## Tuning the density of Al2GaN3 (Cmc2_1) by biaxial strain in the (001) plane

To find the biaxial strain in the (001) plane at which Al2GaN3 (Cmc2_1) had a density of 4.361 g/cm³, within 0.008 g/cm³, a series of PBEsol calculations was run in the unnamed plane-wave code. Runs could be performed only at -2.4, -1.6, -0.8 and 0 %.

The search began at 0 %, which gave 4.260 g/cm³. Because stretching a crystal usually lowers its density, and the value obtained so far was too low, the appropriate next setting was −0.8 %. It gave 4.310 g/cm³. A linear estimate from the last two runs put the target at about −1.62 %, so the next run was made at the nearest available setting, −1.6 %. It gave 4.362 g/cm³. This met the target within the tolerance, which concluded the search.